The target is a lattice parameter a of 7.91 Å for GaAlP2 (Pm), with an accepted deviation of 0.01 Å. The required share of Al replaced by In is found from a series of PBEsol calculations in SIESTA. Calculations can be performed only at 0, 25, 50, 75 and 100 %.

At 25 %, a value of 7.84 Å is obtained in the first run. The result is too low, and one run does not show which way the setting should be changed. A second run is therefore made at 0 %, giving 7.76 Å. A linear estimate places the target at about 47 %. Since 50 % is the nearest setting available, the next run is made there, with a result of 7.91 Å. With this result inside the tolerance, the search is complete after three runs.